# Cd2TeS (P3m1) and the strain along [11-20] under uniaxial stress needed for a target transverse strain

To find where the transverse strain of Cd2TeS (P3m1) comes to -0.15 %, within 0.03 %, we vary the strain along [11-20] under uniaxial stress and calculate each setting with Stillinger-Weber in LAMMPS. We can compute the crystal only at -1, -0.5, +0.5 and +1 %.

The search opens at -1 % with a result of 0.27 %. The current value is too high. It is known that a crystal that is stretched in one direction usually shrinks across it, so the search shifts to +0.5 % and finds -0.13 %. That is within the tolerance, so the search stops here.